## Setting the change in volume per atom of BaF2 (fluorite) through control of pressure

The aim is to find the pressure that brings the change in volume per atom of BaF2 (fluorite) to -7.7 % within 0.3 %, using PBEsol calculations performed in GPAW. The available runs are restricted to the settings 2, 4, 6 and 8 GPa.

The first run, at 8 GPa, gives -9.7 %. Because the initial run was made at the extreme setting and its value was too low, the search could continue in one direction only. At 4 GPa the value is -5.5 %. From the last two runs, a linear estimate puts the target at approximately 6.1 GPa. The next run is therefore at 6 GPa, the nearest setting available, and gives -7.7 %. At 6 GPa the result is -7.7 %, which meets the target of -7.7 %. The search took three runs.